Search over strain along [001] under uniaxial stress for the minimum direct gap of AlGa3SbAs3 (Cm)

Target: a minimum direct gap of 1.125 eV for AlGa3SbAs3 (Cm), within 0.008 eV. Setting varied: strain along [001] under uniaxial stress. Method: HSE06@PBE in GPAW 26.7.0. Before these calculations, all structures had been relaxed with r2SCAN. Values are available at -1.6, -0.8, 0, +0.8 and +1.6 %. Other settings have no entries.

At 0 %, the first run gives 1.050 eV. The result is below the target. A second run at +1.6 % shows the direction. It gives 0.919 eV. By a straight line through the last two points, the target lies at about -0.92 %. Nearest setting: -0.8 %. Result: 1.108 eV. The last step helped, but not enough. Next is -1.6 %. It gives 1.127 eV. This is close enough to 1.125 eV. The search is complete.